The target is a volume per atom of 17.90 Å³ for ZrMo2 (cubic Laves), with an accepted deviation of 0.04 Å³. The required pressure is found from a series of EAM calculations in LAMMPS 22 Jul 2025. Runs are restricted to the settings 0, 2.5, 5 and 10 GPa.

At 10 GPa, a value of 17.34 Å³ is obtained in the first run. Because pressure lowers the volume per atom and the current value is too low, 2.5 GPa is chosen for the next run. It yields 17.89 Å³. The target is thereby met within the tolerance, so no further runs are made.